We look for the biaxial strain in the (001) plane at which the static permittivity of HfO2 (P4_2/nmc) reaches 46.9, within 1.0, and answer this with PBEsol calculations in Quantum ESPRESSO. We restrict the search to -1.5, -1, -0.5 and 0 %, since the setup allows runs at these settings only.

We start at 0 % and get 64.1. At the outermost setting the first run gives a value that is too high. The remaining candidates all lie on one side, and the next run, with -0.5 %, gives 54.0. The last two runs define a straight line that meets the target at roughly -0.85 %. We take -1 %, the nearest available setting, and obtain 47.3. The result matches 46.9 within the tolerance, and the search stops after three runs.